Using PBE in GPAW, I search for the biaxial strain in the (110) plane at which the density of YGa2Pt2 (I4/mmm) equals 11.070 g/cm³, within 0.009 g/cm³. The settings at which I am able to carry out runs are -4.5, -3, -1.5 and 0 %.

My first run is at 0 %. The result is 11.107 g/cm³.

At the extreme setting I started from, the result was too high. With just one direction left open, −3 % is next, and it gives 11.053 g/cm³.

If I draw a straight line through the last two results, it meets the target near −2.1 %. I run the closest available setting, −1.5 %, and obtain 11.099 g/cm³.

Neither −3 % nor −1.5 % gives a result within the tolerance, although the target of 11.070 g/cm³ lies between them and no setting is available in between. The closest is −3 % with 11.053 g/cm³. Interpolating linearly, I estimate that the target is reached at about −2.4 %.